Searching crystals of 5 elements for a chosen minimum direct gap

Candidates are calculated one after another until one has a minimum direct gap of 4.1 eV, within 0.1 eV. The pool holds 9 crystals of 5 elements. The method is rev-vdW-DF2 in Quantum ESPRESSO.

The following table lists each candidate with its mean atomic mass.

| candidate | structure | mean atomic mass (u) |
|---|---|---|
| W2Mo2Te6SeS | Pm | 119.68 |
| Ge2Sn2TeSe2S | Pm | 87.54 |
| Au2C2SN2O | Pm | 61.75 |
| Ge2Sn2TeSeS2 | Pm | 81.67 |
| Ag2C2SN2O | Pm | 39.48 |
| ZrHfSn2Se4S4 | P3m1 | 79.27 |
| Ti2Tl2AsPSe10 | Cm | 87.51 |
| BaPb2C2O6F2 | R-3m | 54.60 |
| Ge3SnAsS2Cl | Pm | 63.89 |

This search draws on earlier results for crystals of 5 elements. In those, the minimum direct gap was mostly smaller when the mean atomic mass was higher. The next candidate is chosen accordingly.

The search starts with Ge2Sn2TeSeS2. The result is 0.6 eV. The target is higher. Hence BaPb2C2O6F2 is tried, whose mean atomic mass is lower at 54.60 u. Its value is 4.2 eV. This crystal is the one that was looked for.